### Screening crystals that contain calcium for a target band gap on the k-point mesh

This search examines 9 crystals that contain calcium for a band gap on the k-point mesh of 4.1 eV, with a tolerance of 0.1 eV. Each candidate is calculated individually with PBE+U, using VASP 6.6.1. Zero stands for any gap under 0.1 eV.

Values of the formation energy from earlier calculations are listed below for all candidates.

```
candidate,formation energy (eV/atom)
Ca2ZrVO6 (P-1),-3.318
Ca3MnSi2O8 (C2/c),-3.229
Ca3Co2Si4O14 (Cm),-2.906
Ca2FeGe2O7 (P-42_1m),-2.500
CaEuZn3Ge6 (Cmcm),-0.300
KCaCrF6 (P321),-3.462
Sr3Ca3V5O15 (P1),-2.882
CaTi4Ni3O12 (Im-3),-2.785
Ca3GdAl8 (R3m),-0.372
```

For crystals that contain calcium, earlier results indicate that the band gap on the k-point mesh is mostly smaller where the formation energy is higher. This trend is used to choose the next candidate. The search begins with Ca3Co2Si4O14, which gives 1.6 eV. Since the result is too low, the search moves to a lower formation energy. The candidate KCaCrF6, whose formation energy is -3.462 eV/atom, gives 4.1 eV. For KCaCrF6 the result is 4.1 eV, sufficiently close to 4.1 eV, and the search concludes after two runs.